For AlCoCuRu (P4mm), we look for the shear strain between [001] and [110] at which the mean nearest-neighbour distance equals 2.465 Å within a tolerance of 0.003 Å. The answer is found by running PBEsol calculations in the unnamed code at several settings. Runs can be carried out at 0, +1.5, +3 and +4.5 % and at no other settings.

At 0 %, the starting point, the calculation yields 2.475 Å. The search began at one end of the settings, where the result turned out too high. Only one direction was left open after that, and the following run, at +1.5 %, gave 2.458 Å. No setting met the tolerance. 0 % and +1.5 % are neighbouring settings whose results lie on either side of the target of 2.465 Å, but neither comes close enough. The closer of the two is +1.5 %, with 2.458 Å, and a straight line between the two results reaches the target at about +0.9 %.